Question for this entry: at which biaxial strain in the (0001) plane does the volume per atom of AgAu2Sn (P-6m2) come to 20.46 Å³ (within 0.02 Å³)? I answer it with LDA runs in Quantum ESPRESSO 7.5. For this, I am restricted to runs at -2, -1, 0, +1 and +2 %.

Starting at 0 %, I get 20.39 Å³.

So far the result is too low. I know that stretching a crystal usually gives it more volume, so the next setting to try was +1 %. It gave 20.45 Å³. Close enough to 20.46 Å³. Search done.